Searching sheets that contain iodine for a chosen band gap

Among 16 sheets that contain iodine, we look for one whose band gap is 0.71 eV, give or take 0.10 eV, using PBE+D3(BJ) in the unnamed plane-wave code to calculate one candidate after another. Each candidate's mean nearest-neighbour distance has been calculated before. The values are as follows.

| candidate | form | mean nearest-neighbour distance (Å) |
|---|---|---|
| LaYI2O2 | single layer | 2.65 |
| CrI3 | single layer | 2.72 |
| SrIF | 2 layers | 2.81 |
| MgCdI4 | single layer | 2.94 |
| BiSbS2I2 | single layer | 2.76 |
| AlPd5I2 | 2 layers | 2.70 |
| TiCrI6 | 2 layers | 2.74 |
| Hg3AsSe3SI | 3 layers | 2.53 |
| NbI2O | 3 layers | 2.34 |
| Ni2CuI6 | single layer | 2.70 |
| LaBiI2O2 | 2 layers | 2.72 |
| PbI2 | 3 layers | 3.24 |
| As4P3I3 | 2 layers | 2.46 |
| MoPI | single layer | 2.55 |
| Hg2AsI | 2 layers | 2.69 |
| WPI | 2 layers | 2.56 |

The search is guided by earlier results for sheets that contain iodine, in which a larger mean nearest-neighbour distance usually came with a larger band gap.

The search starts with CrI3, whose band gap turns out to be 1.28 eV.

The result lies above the target. We move to a crystal with a smaller mean nearest-neighbour distance, LaYI2O2 (2.65 Å), and get 3.58 eV.

With LaYI2O2, the result drifts away from the target instead of toward it, so factors besides mean nearest-neighbour distance play a part. The search moves on. Since the result is too high, the search turns to NbI2O, whose mean nearest-neighbour distance is smaller at 2.34 Å. Its result is 0.76 eV.

This is the crystal the search was looking for, found after three runs.